**Crystals that contain silicon with a given minimum direct gap**

The search seeks, among 14 crystals that contain silicon, one with a minimum direct gap of 4.0 eV to within 0.2 eV, calculating each candidate in turn with r2SCAN in VASP. The crystal structures were relaxed beforehand with PBE. Each candidate's mean atomic mass, known in advance, is given below.

| candidate | mean atomic mass (u) |
|---|---|
| Si3Ge5 (Cm) | 55.9 |
| Si4PbC5 (P3m1) | 38.0 |
| Si2Sn (Imm2) | 58.3 |
| Mg4HfSi2SnN8 (P1) | 35.2 |
| SiGe (R-3m) | 50.4 |
| FeSi (P2_13) | 42.0 |
| MgSiN2 (R-3m) | 20.1 |
| YInSi2O7 (C2) | 33.8 |
| Si8GeSn (R3m) | 41.6 |
| ZrSiO4 (Pmma) | 30.6 |
| HfSiGe2O6 (P4/mmm) | 44.8 |
| SiO2 (I4_1/amd) | 20.0 |
| SiC (Imm2) | 20.0 |
| SnSiO4 (Cc) | 35.1 |

Among crystals that contain silicon, a higher mean atomic mass has mostly gone with a smaller minimum direct gap in earlier results. The choice of candidates follows this rule.

Si2Sn is taken first and gives 0.9 eV. To raise the result, Si8GeSn, with a lower mean atomic mass of 41.6 u, is calculated next: 0.6 eV. Against the rule of thumb, Si8GeSn lies further from the target, a sign that mean atomic mass is not all that counts. Since the value is too low, MgSiN2 follows, with its lower mean atomic mass of 20.1 u. The result is 5.7 eV. A straight line through the last two results puts the target at a mean atomic mass of about 27.3 u. Of those left, ZrSiO4 comes nearest (30.6 u) and gives 4.7 eV. The last two results, joined by a straight line, point to a mean atomic mass near 38.0 u. Among those left, Si4PbC5 at 38.0 u is closest, and it gives 1.2 eV. From the last two results, a linear estimate gives a mean atomic mass of about 32.1 u. The closest candidate left is YInSi2O7 (33.8 u), which gives 4.1 eV. This crystal is therefore the one sought, and the search ends.